At which biaxial strain in the (001) plane does the density of MgZr2O5 (Cmcm) come to 4.20 g/cm³, within 0.01 g/cm³? I answered this with calculations using MACE-MPA-0 in MACE. Only -1.5, -0.75, 0, +0.75 and +1.5 % can be used as settings.

At -1.5 %, the first calculation yields 4.32 g/cm³. At this point the result was too high. It is known that stretching a crystal usually lowers its density, so the next run used 0 % and gave 4.24 g/cm³. A linear estimate from the last two points gives about +0.75 %, so I chose the nearest available setting, +0.75 %. This yields 4.20 g/cm³. This is within the tolerance of the target, so I stopped the search here.